The aim is to find, among 13 crystals that contain tungsten, a crystal whose formation energy is -0.4088 eV/atom within 0.0900 eV/atom. We calculate one candidate after another, using LDA in VASP 6.6.1.

Earlier calculations provide the mean nearest-neighbour distance of every candidate. We collect them in the following table.

\begin{tabular}{lrr}
\hline
candidate & structure & mean nearest-neighbour distance (Å) \\
\hline
CoWSi & P3\_112 & 2.46 \\
TaWSi4 & Pmma & 2.60 \\
Sr3W2O9 & R-3c & 2.05 \\
WSnSeS3 & P3m1 & 2.51 \\
TiNiWMo & F-43m & 2.63 \\
ReWMo2O12 & Imm2 & 1.82 \\
NbW3O8 & C222 & 1.97 \\
ZrWSi & Ima2 & 2.60 \\
TaNi3CuW & R3m & 2.46 \\
TaWMo4 & Cmmm & 2.71 \\
W3Mo & Cmmm & 2.71 \\
NbWB2 & Amm2 & 2.10 \\
TiRu2WN2 & P4mm & 1.99 \\
\hline
\end{tabular}

Within crystals that contain tungsten, earlier results show the mean nearest-neighbour distances and formation energies mostly rising together, with a larger mean nearest-neighbour distance usually meaning a higher formation energy. This is what guides our choice.

For the first candidate, W3Mo, the calculation gives -0.0024 eV/atom. That is too high, so next comes a crystal with a smaller mean nearest-neighbour distance: ZrWSi, whose mean nearest-neighbour distance is 2.60 Å. It gives -0.4563 eV/atom. So this is the crystal in question, and no further candidates need to be checked.